The share of V replaced by Nb at which the density of states near the Fermi level of V3As (Pm-3n) comes to 0.60 states/eV per atom, within 0.01 states/eV per atom, is sought. Calculations were performed with PBEsol in the unnamed code. No settings other than 33.3, 50, 83.3 and 100 % were considered in the calculations.

The search is started at 33.3 %, where 0.67 states/eV per atom is obtained. A value that was too high was obtained in the first run, which used one of the two extreme settings. The remaining candidates all lay on one side, and 83.3 % was taken next. The result was 0.60 states/eV per atom. The search ends at 83.3 %, where 0.60 states/eV per atom meets the target. Two runs were needed.